Biaxial strain in the (001) plane required for a target strain normal to the plane in BaFeCoAs2 (I-4m2)

Search over biaxial strain in the (001) plane for BaFeCoAs2 (I-4m2). Goal: strain normal to the plane -1.174 % ± 0.200 %. Each run uses PBE in VASP. Runs are available only at -2, -1, +1 and +2 %.

Starting at -2 %, the calculation gives 2.137 %.

The value is too high. Since a crystal that is stretched in a plane usually gets thinner across it, the next setting is +1 %, which gives -1.038 %. This meets the target of -1.174 % within tolerance, so no further runs are needed.